## Finding the biaxial strain in the (001) plane that gives YSc7N8 (P2/m) a chosen mean nearest-neighbour distance

This example asks at which biaxial strain in the (001) plane the mean nearest-neighbour distance of YSc7N8 (P2/m) equals 2.239 Å, to within 0.002 Å. We answer it by calculations in SIESTA with revPBE. Calculations are available only at the following settings: -4.5, -3, -1.5 and 0 %.

Our starting point is 0 %, which gives 2.270 Å.

The value so far is too high. Since stretching a crystal usually moves its atoms apart, the next setting should lie on the side this indicates, so we try −3 %. It gives 2.238 Å.

That is close enough to 2.239 Å, and the search stops after two runs.

If we interpolate between the runs, exactly 2.239 Å corresponds to about −2.91 %.